Screening crystals that contain germanium for a target formation energy

Which of 11 crystals that contain germanium has a formation energy of -0.57 eV/atom, to within 0.10 eV/atom? To answer this, the formation energy is calculated for one candidate at a time, with PBEsol in Quantum ESPRESSO 7.5.

Each candidate's volume per atom, known from earlier work of this kind, is given in the table that follows.

<table>
<tr><th>candidate</th><th>volume per atom (Å³)</th></tr>
<tr><td>ZrSiGePbO8 (I-4)</td><td>10.54</td></tr>
<tr><td>ZrTiGe2O8 (I-4)</td><td>9.90</td></tr>
<tr><td>Ti2NbSi4Ge2 (C222)</td><td>14.53</td></tr>
<tr><td>Hf3GeO8 (Pmm2)</td><td>10.80</td></tr>
<tr><td>ZrSi2Ge2C (P3m1)</td><td>16.28</td></tr>
<tr><td>W2MoSiGe5 (C2)</td><td>14.64</td></tr>
<tr><td>Sc2GeSnSb2Te8 (C222)</td><td>30.34</td></tr>
<tr><td>PdSiGe (P4/nmm)</td><td>16.04</td></tr>
<tr><td>Si3Ge5Sn2 (C2)</td><td>23.82</td></tr>
<tr><td>MgCu2GeSe4 (I-4)</td><td>22.24</td></tr>
<tr><td>Os4GeSn3 (R3)</td><td>16.57</td></tr>
</table>

Among crystals that contain germanium, a larger volume per atom has mostly gone together with a higher formation energy in earlier results, and this is used to choose among the candidates. For the first candidate, ZrSiGePbO8, the formation energy comes out at -2.23 eV/atom. As the result lies below the target, the next choice is Os4GeSn3, with a larger volume per atom of 16.57 Å³. It gives 0.37 eV/atom. Assuming a straight line through the last two results gives an estimated volume per atom of 14.39 Å³. Of the candidates still open, Ti2NbSi4Ge2, with 14.53 Å³, is closest. It gives -0.60 eV/atom. Ti2NbSi4Ge2 meets the target with -0.60 eV/atom, after three runs.